We search for the biaxial strain in the (10-10) plane at which the mean nearest-neighbour distance of ScInO3 (R3c) reaches 2.0539 Å within 0.0009 Å, using PET-OMAD-S+D3(BJ) calculations in UPET. The available settings are limited to -1.5, -0.75, 0, +0.75 and +1.5 %.

The search begins at 0 %, which gives 2.0600 Å.

The current value is too high. Since stretching a crystal usually moves its atoms apart, the next run uses -1.5 % and gives 2.0483 Å.

A linear estimate from the last two runs places the target near -0.78 %. We run the closest available setting, -0.75 %, and obtain 2.0540 Å.

The result meets the target of 2.0539 Å within the tolerance, so the search stops after three runs.

We summarize all of these runs in the table below, listed in the order in which they ran.

```
strain (%),mean nearest-neighbour distance (Å)
0,2.0600
-1.5,2.0483
-0.75,2.0540
```